The question here is which biaxial strain in the (0001) plane gives AlN (wurtzite) a minimum direct gap of 4.531 eV, within 0.030 eV, and we settled it with r2SCAN+D4 calculations in the unnamed code. Calculations are available only at 0, +1, +2 and +3 %, so the answer is limited to these settings.

Starting at 0 %, we obtain 4.951 eV. With the first run at an extreme setting giving too high a value, there was only one way to go, and +1 % was run next, giving 4.735 eV. By a linear estimate from the last two results the target lies near +1.9 %, so the next run was at +2 %, the closest available, giving 4.521 eV. With this the target of 4.531 eV is met within the tolerance, and the search is complete.